**Searching crystals of space group R-3 for a wanted volume per atom**

The search covers 12 crystals of space group R-3. Target: a volume per atom of 12.2 Å³, within 0.3 Å³. Each run is one MACE-MPA-0+D3(BJ) calculation in MACE for one candidate.

The mean atomic mass is already known for each candidate. The table lists it.

```
candidate  mean atomic mass (u)
ScAlO3                     24.0
Ba2LaTaO6                  69.1
BiI3                      147.4
Ce2AlGaO6                  47.3
Al6WO12                    28.3
La2CrFeO6                  48.2
LaTaSn2O6                  65.3
MgSiO3                     20.1
MgGeO3                     29.0
Sc2O3                      27.6
MgSnO3                     38.2
Li2TaSbO6                  41.3
```

Earlier results for crystals of space group R-3 show that a higher mean atomic mass mostly goes with a larger volume per atom. This guides the choice. First candidate: BiI3. Result: 41.5 Å³. Above the target. Next candidate: MgGeO3, with a lower mean atomic mass of 29.0 u. Result: 9.9 Å³. A straight line through the last two results reaches the target at a mean atomic mass near 37.6 u. The closest candidate still left is MgSnO3 (38.2 u), which gives 11.4 Å³. A straight line through the last two results puts the target at a mean atomic mass of about 43.1 u. Of the remaining candidates, Li2TaSbO6 comes nearest (41.3 u). It gives 10.6 Å³. For Li2TaSbO6, the value moved the wrong way. The mean atomic mass alone does not decide the result. We continue. Since the result is too low, we choose a crystal with a higher mean atomic mass. This is La2CrFeO6, at 48.2 u. Its result is 12.2 Å³. So the search ends with this crystal, close enough to 12.2 Å³.